Identifying a crystal with a chosen band gap among crystals of space group I4/mmm

The band gap is to be calculated, candidate by candidate, for 12 crystals of space group I4/mmm until one matches 2.756 eV within 0.100 eV. All runs use HSE06 in VASP. Before the calculations, each crystal structure was relaxed with PBEsol.

The table lists each candidate with its known mean atomic mass.

| candidate | mean atomic mass (u) |
|---|---|
| Li2As2C | 35.15 |
| Ba2SrCaTi4O12 | 39.29 |
| BaCu2S2 | 65.71 |
| Li2SnBr4Cl2 | 58.12 |
| AlAu2 | 140.31 |
| Na6SeS2 | 31.23 |
| Cs2AgBiCl6 | 79.54 |
| Zr2N2O | 45.29 |
| Sn4PbS5 | 84.23 |
| Sr4As2O | 73.76 |
| Tl4Bi3Sb | 195.78 |
| BaCu2Se2 | 84.47 |

Earlier results for crystals of space group I4/mmm show that a higher mean atomic mass mostly goes with a smaller band gap, which guides the choice of candidates.

For BaCu2S2, the first candidate, the band gap comes out as 1.345 eV.

Since the value lies below the target, we choose Na6SeS2, a crystal with a lower mean atomic mass (31.23 u). It returns 3.277 eV.

From a straight line through the latest two points, the target corresponds to a mean atomic mass of about 40.53 u. We calculate Ba2SrCaTi4O12 (39.29 u), the closest match, and obtain 3.200 eV.

To lower the result, the search moves to a higher mean atomic mass with Li2SnBr4Cl2 (58.12 u), which gives 2.602 eV.

A straight line through the last two results puts the target at a mean atomic mass of about 53.27 u. Of the remaining candidates, Zr2N2O comes nearest (45.29 u) and gives 2.720 eV.

This crystal meets the target of 2.756 eV within the tolerance, so the search stops here.